The task is to find the share of S replaced by Te at which BeS (zinc blende) has a mean nearest-neighbour distance of 2.2224 Å, within 0.0200 Å. Calculations with PET-MAD-S 1.6 in UPET provide the answer. For this task, you pick your runs from 0, 16.7, 66.7, 83.3 and 100 % and from nothing else.

You start at 100 % and obtain 2.4498 Å. The first value is too high, and the setting behind it already lies at the edge of the range. The remaining candidates all lie on one side, and 66.7 % comes next. It yields 2.2308 Å. This lies within the tolerance, so the search stops.